My goal was a lattice parameter a of 4.4851 Å for SiGeSn2 (P3m1), within 0.0200 Å, by adjusting the share of Si replaced by Pb. I did the calculations in SIESTA at the PBEsol level. Runs are possible only at 0, 25, 50, 75 and 100 %.

I started at 100 % and got 4.5605 Å. The value from my first run was too high, and that run had used the last setting available in that direction. That left one side only, so I tried 75 % and got 4.4856 Å. That falls within the tolerance, so I did not need further runs. It took two runs in all.